For 11 crystals of two elements, PBE0 calculations in the unnamed code determine the band gap one crystal at a time until one matches 3.027 eV within 0.200 eV. The table below shows the mean nearest-neighbour distance of each candidate, as found in earlier calculations.

```json
[
  {"candidate": "Ta2O5", "structure": "C2/c", "mean nearest-neighbour distance (Å)": 1.887},
  {"candidate": "ZnO", "structure": "R3m", "mean nearest-neighbour distance (Å)": 1.977},
  {"candidate": "V2O5", "structure": "C2/c", "mean nearest-neighbour distance (Å)": 1.666},
  {"candidate": "CdO", "structure": "R3m", "mean nearest-neighbour distance (Å)": 2.193},
  {"candidate": "ZnSe", "structure": "wurtzite", "mean nearest-neighbour distance (Å)": 2.465},
  {"candidate": "TiO2", "structure": "I4_1/amd", "mean nearest-neighbour distance (Å)": 1.926},
  {"candidate": "HfO2", "structure": "rutile", "mean nearest-neighbour distance (Å)": 2.091},
  {"candidate": "SnO2", "structure": "I4_1/amd", "mean nearest-neighbour distance (Å)": 2.051},
  {"candidate": "HgSe", "structure": "wurtzite", "mean nearest-neighbour distance (Å)": 2.669},
  {"candidate": "TiO2", "structure": "rutile", "mean nearest-neighbour distance (Å)": 1.938},
  {"candidate": "SiO2", "structure": "Pa-3", "mean nearest-neighbour distance (Å)": 1.810}
]
```

For crystals of two elements, earlier results link a larger mean nearest-neighbour distance to a smaller band gap in most cases, and the choice of the next candidate follows this trend.

We start with TiO2 (rutile), whose band gap comes out as 4.199 eV. The result exceeds the target. We pick HfO2, with a larger mean nearest-neighbour distance of 2.091 Å, and obtain 6.418 eV. Contrary to the rule of thumb, HfO2 moves the result away from the target, so the mean nearest-neighbour distance does not tell the whole story. Since the value is too high, we move to a larger mean nearest-neighbour distance and calculate HgSe (2.669 Å), which yields 0.388 eV. A linear estimate through the last two results gives a mean nearest-neighbour distance of about 2.416 Å for the target. ZnSe, at 2.465 Å, comes closest among those left and yields 3.007 eV. This crystal reaches the target of 3.027 eV within the tolerance, and the search stops.